## Selecting from crystals that contain boron by formation energy

rev-vdW-DF2 calculations in Quantum ESPRESSO 7.5, one candidate at a time, are used to find which of 10 crystals that contain boron reaches a formation energy of -1.3615 eV/atom within 0.0400 eV/atom.

From earlier calculations, the candidates have the following mean nearest-neighbour distances:

| candidate | structure | mean nearest-neighbour distance (Å) |
|---|---|---|
| BSb | P6_3/mmc | 2.15 |
| Ga2BN3 | Amm2 | 1.59 |
| BAs | P-6m2 | 1.96 |
| BP | P-6m2 | 1.85 |
| GaBAsN | Amm2 | 1.69 |
| BSbN2 | Pmma | 1.62 |
| AlB5As6 | Amm2 | 1.99 |
| AlB2P3 | Cmcm | 1.93 |
| BN | P6_3/mmc | 1.45 |
| InBN2 | P-3m1 | 1.84 |

Earlier results for crystals that contain boron show that a larger mean nearest-neighbour distance mostly goes with a higher formation energy, which guides the choice.

We start with BSb, whose formation energy comes out as 0.8575 eV/atom.

To lower the result, the next candidate has a smaller mean nearest-neighbour distance: BN at 1.45 Å, yielding -1.3563 eV/atom.

This crystal is the one sought, and the search ends.